The aim is the biaxial strain in the (0001) plane at which HfTe2 (CdI2 type) has a strain normal to the plane of 1.10 % (tolerance 0.10 %). Runs were done with PBE+D3(BJ) in the unnamed code. The setting can only take the values -2, -1, +1 and +2 %.

At +2 % the result is -0.89 %. The value so far is too low. Since a crystal that is stretched in a plane usually gets thinner across it, the next setting to try is -1 %, which gives 0.49 %. A straight-line estimate through the last two runs gives about -2.3 %. Running the nearest setting, -2 %, yields 1.06 %. That is close enough to 1.10 % to be within the tolerance, so no further runs are needed.

The table below lists every run from this procedure in the order it was carried out.

```
strain (%)  normal strain (%)
2                       -0.89
-1                       0.49
-2                       1.06
```